Matching a wanted electron affinity within films with (100) faces

The aim is to find, among 9 films with (100) faces, one with an electron affinity of 1.1 eV to within 0.1 eV. Each candidate is calculated in turn with optB88-vdW in SIESTA. Before these calculations, all structures were relaxed with a different method, PBE.

The table lists the band gap for each candidate, taken from earlier calculations.

| candidate | crystal structure | film | band gap (eV) |
|---|---|---|---|
| BaLaGaO4(100) | I4mm | 7.9 Å | 2.046 |
| In2SbAs(100) | P-4m2 | 11.4 Å | 0.378 |
| HfGeO4(100) | Cmmm | 13.1 Å | 0.860 |
| Si2CN4(100) | Aea2 | 11.1 Å | 3.680 |
| SiGeO4(100) | Cmmm | 12.3 Å | 2.303 |
| NbVO4(100) | Imm2 | 4.0 Å | 0.277 |
| SrCaH4(100) | Pmn2_1 | 7.5 Å | 3.297 |
| Cd5TeSe4(100) | I-4m2 | 4.5 Å | 1.786 |
| HfO2(100) | P4_2/nmc | 5.4 Å | 2.667 |

Earlier results for films with (100) faces show that those with a larger band gap mostly have a smaller electron affinity. This guides the choice of candidates. Starting with NbVO4(100), we obtain 4.0 eV. Too high. The next choice is BaLaGaO4(100), whose band gap of 2.046 eV is larger, and its result is 2.4 eV. The straight line through the last two results reaches the target at a band gap of about 3.483 eV. Next is SrCaH4(100), whose band gap of 3.297 eV is nearest, and the result is 1.1 eV. With this, the crystal that was looked for is found.